Finding the biaxial strain in the (001) plane at which Sr2HfTiO6 (I4/m) reaches a given density

We want to find the biaxial strain in the (001) plane that brings the density of Sr2HfTiO6 (I4/m) to 6.34 g/cm³, with a tolerance of 0.03 g/cm³, using PBEsol calculations in VASP. In this exercise the calculations can be carried out only at the settings -3, -1.5, 0, +1.5 and +3 %, so the answer must be chosen from among these values.

A first calculation at 0 % yields 6.55 g/cm³. So far the value is too high. Since stretching a crystal usually lowers its density, the next setting should lie on the side that corrects this, and we therefore try +3 %, which gives 6.28 g/cm³. Since the target falls between the values at 0 % and +3 %, we try +1.5 %, a setting in between, and obtain 6.41 g/cm³. The search therefore ends without a setting that satisfies the tolerance. Between the neighbouring settings +1.5 % and +3 % the result passes through the target of 6.34 g/cm³, but neither run lands close enough to it. The best we can offer is +3 %, with 6.28 g/cm³. Interpolating linearly between the two results, we would expect to reach the target at about +2.3 %.